Question: at which pressure does the lattice parameter a of Zn2Al3InO8 (R-3m) reach 5.745 Å, within 0.006 Å? Answered by calculations with r2SCAN in VASP 6.6.1. The admissible settings are 0, 4, 8 and 12 GPa, and no others.

First result, at 0 GPa, is 5.787 Å.

It is known that pressure usually shortens the lattice parameters. With the value too high, the search moves to 4 GPa, which gives 5.745 Å.

That meets the target: 4 GPa, with 5.745 Å, after two runs.